## Finding the biaxial strain in the (10-10) plane that gives CdZnS2 (P6_3mc) a wanted volume per atom

At which biaxial strain in the (10-10) plane does the volume per atom of CdZnS2 (P6_3mc) reach 22.112 Å³, within 0.040 Å³? We answer this with PBEsol calculations in VASP. Only the settings -2, -1, 0, +1 and +2 % are available for runs.

The search begins at 0 %, which gives 21.927 Å³. So far the result is too low. We know that stretching a crystal usually gives it more volume, so we move to +2 % and get 22.357 Å³. Draw a straight line through the last two results: it hits the target near +0.9 %. The nearest setting we can use is +1 %, and it gives 22.138 Å³. This meets the target within the tolerance, and the search ends.